Which of 13 crystals that contain aluminium has an effective electron mass of 0.63 mₑ, within 0.04 mₑ? The effective electron mass is calculated with PBEsol in GPAW, one candidate at a time. The crystal structures had been relaxed beforehand with PBE. The table lists the minimum direct gap of the candidates, as obtained in earlier calculations.

\begin{tabular}{lrr}
\hline
candidate & structure & minimum direct gap (eV) \\
\hline
Al3As2P & P3m1 & 1.9 \\
Al2GaInO6 & R3 & 2.9 \\
AlInP2 & P3m1 & 1.1 \\
ScAl2BiO6 & R3 & 3.0 \\
ScAl5WO12 & P1 & 3.0 \\
La2ScAlO6 & P-6m2 & 3.3 \\
LaLuAl2O6 & P-3m1 & 3.5 \\
Al2Ga3InP6 & Cm & 1.2 \\
Al3Ga2Sb2As3 & Cm & 0.4 \\
GaAlN2 & P-4m2 & 2.7 \\
CaLaAlO4 & I4mm & 3.4 \\
ScAlBi2O6 & P-6m2 & 1.5 \\
GaAlAs2 & P-4m2 & 0.8 \\
\hline
\end{tabular}

As a guide, earlier data on crystals that contain aluminium show that the effective electron mass is mostly larger for those whose minimum direct gap is larger. Candidate 1 is ScAlBi2O6, and the result is 0.29 mₑ. The value lies below the target, so Al3As2P, whose minimum direct gap is larger at 1.9 eV, is calculated next. It gives 0.32 mₑ. This is below the target, so the next candidate has a larger minimum direct gap: Al2GaInO6, with a minimum direct gap of 2.9 eV. It gives 0.29 mₑ. For Al2GaInO6, the result departed from the target, in contrast to the expected trend. This shows that the minimum direct gap alone does not decide the result. The search continues. With the result too low, the search turns to a larger minimum direct gap. CaLaAlO4, with 3.4 eV, gives 0.65 mₑ. This lies inside the tolerance, which identifies this crystal as the one sought.